The maximum zone-centre phonon frequency without LO shift of Se (C2/m) depends on the pressure, and rVV10 runs in VASP are used to find where it reaches 189 cm⁻¹, within 5 cm⁻¹. The workflow accepts 0, 1, 2, 3 and 4 GPa as settings and no others.

At 0 GPa, the first run yields 240 cm⁻¹. With the first run at an end of the range and its value too high, only one direction is left to explore. The workflow continues with 2 GPa: 187 cm⁻¹. The target of 189 cm⁻¹ is met within the tolerance after two runs.